**Finding the biaxial strain in the (001) plane that gives NaInO (P4/mmm) a chosen in-plane stress**

Here we look for the biaxial strain in the (001) plane at which the in-plane stress of NaInO (P4/mmm) equals −1.330 GPa, within 0.200 GPa, based on PET-OMAD-S calculations in UPET 0.3.1. Runs are available only at the following settings: -2.4, -1.2, +1.2 and +2.4 %.

At +1.2 %, the starting point, the result is 1.082 GPa. Going to −2.4 % is the natural next step, because the value is too high and more stretching needs more tensile stress. The run at −2.4 % gives −2.679 GPa. From a straight line through the two latest results, the target should be reached at roughly −1.1 %. At −1.2 %, the nearest setting available, the result is −1.298 GPa. The result lies within the tolerance, and the search is finished.

The table below lists all of these runs in the order in which they were made.

```
strain (%)  in-plane stress (GPa)
1.2                         1.082
−2.4                       −2.679
−1.2                       −1.298
```